The formation energy of 16 crystals of space group Cm that contain sulfur is calculated one by one with PET-OMAD-S+D3(BJ) in UPET until one comes to -0.8277 eV/atom within 0.0200 eV/atom. Earlier calculations provide the mean nearest-neighbour distance for all candidates, as shown here.

\begin{tabular}{lr}
\hline
candidate & mean nearest-neighbour distance (Å) \\
\hline
Bi2Sb2Te2Se3S & 2.81 \\
Al4Te2SeS & 2.44 \\
BiSb3Se2S4 & 2.71 \\
W3SeS5 & 2.40 \\
W5Se4S6 & 2.42 \\
W3MoSe2S6 & 2.41 \\
Al3Se2S & 2.37 \\
WMoSe2S2 & 2.42 \\
YBi2SbS6 & 2.65 \\
WMo2Se4S2 & 2.45 \\
MgZnCd2S4 & 2.38 \\
Cd6SeS5 & 2.51 \\
Sb4SeS5 & 2.69 \\
Zn6Se5S & 2.37 \\
MoSeS & 2.42 \\
In8Se5S3 & 2.56 \\
\hline
\end{tabular}

Earlier results for crystals of space group Cm that contain sulfur show that those with a larger mean nearest-neighbour distance mostly have a higher formation energy. This trend guides the choice of candidates, and it applies only to crystals of space group Cm that contain sulfur.

The search begins with W3MoSe2S6, whose formation energy comes out at -0.9329 eV/atom. This is too low, so a crystal with a larger mean nearest-neighbour distance is next: WMo2Se4S2, with 2.45 Å. It gives -0.7937 eV/atom. Drawing a straight line through the last two results gives a mean nearest-neighbour distance near 2.44 Å. Al4Te2SeS, with 2.44 Å, is the closest left and gives -0.4557 eV/atom. The result for Al4Te2SeS moved away from the target, against the rule of thumb, so the mean nearest-neighbour distance is not all that counts. The search continues. The next candidate, W5Se4S6, has a smaller mean nearest-neighbour distance of 2.42 Å and gives -0.8384 eV/atom. The value lies within the tolerance, so this crystal is the answer to the search.